The question was at which biaxial strain in the (0001) plane the density of In4Sb2AsP (P3m1) came to 5.586 g/cm³, within 0.010 g/cm³. This was answered by MACE-MPA-0+D3(BJ) calculations in MACE 0.3.16. Settings available for the runs: -2.25, -1.5, -0.75 and 0 %. Nothing in between could be run.

First run at 0 %: 5.442 g/cm³. Result too low. Because stretching a crystal usually lowers its density, the search moved to -1.5 %, which returned 5.551 g/cm³. The last two results, joined by a straight line, put the target near -1.98 %. The next run was at -2.25 %, the closest available, and gave 5.606 g/cm³. The search ended without a match. The target, 5.586 g/cm³, lay between the results for -2.25 % and -1.5 %, two neighbouring settings, yet both missed it by more than the tolerance. -2.25 % came closest at 5.606 g/cm³. Linear interpolation put the target at roughly -1.98 %.